Which of 8 crystals of space group C2/m that contain platinum has a density of states near the Fermi level of 0.63 states/eV per atom, within 0.02 states/eV per atom? We answer this one candidate at a time. Each calculation uses PBE in VASP 6.6.1.

Each candidate's volume per atom was calculated before. The values are listed here.

```
candidate	volume per atom (Å³)
Ga2Pt3Sb2	20.425
FeCo2Pt3	13.682
Al3Pt	15.596
Cd2PdPt	17.820
Fe2NiPt	12.755
VPt4Mo	15.041
NiCu2Pt	12.696
PdPtTe2	23.731
```

Among crystals of space group C2/m that contain platinum, a larger volume per atom mostly goes with a lower density of states near the Fermi level. Earlier results show this. We use it to pick the next candidate. The first candidate is PdPtTe2. Its density of states near the Fermi level comes out as 0.52 states/eV per atom. This is too low. So a crystal with a smaller volume per atom comes next. That is Ga2Pt3Sb2, with a volume per atom of 20.425 Å³. It gives 0.36 states/eV per atom. The value for Ga2Pt3Sb2 moved further from the target. The tendency with volume per atom does not hold here. The search proceeds. Because the last value is too low, the next candidate should have a smaller volume per atom. Al3Pt, at 15.596 Å³, is chosen and yields 0.33 states/eV per atom. This result of Al3Pt runs against the guide. So the volume per atom is not the only thing that counts. We go on with the search. We are below the target and move to NiCu2Pt, whose volume per atom of 12.696 Å³ is smaller. This gives 0.64 states/eV per atom. The result meets 0.63 states/eV per atom. So this crystal is the answer.